The task: find the biaxial strain in the (0001) plane at which VMoS4 (P-6m2) has a mean nearest-neighbour distance of 2.3968 Å, to within 0.0010 Å. Each run is a rev-vdW-DF2 calculation in VASP 6.6.1. Keep in mind that runs can be done at 0, +1, +2 and +3 % and nowhere in between.

We start at 0 % and get 2.3797 Å. The current value is too low. Since stretching a crystal usually moves its atoms apart, we choose +2 %, and the result is 2.3962 Å. The result is within the tolerance, so no more runs are needed. The search took two runs.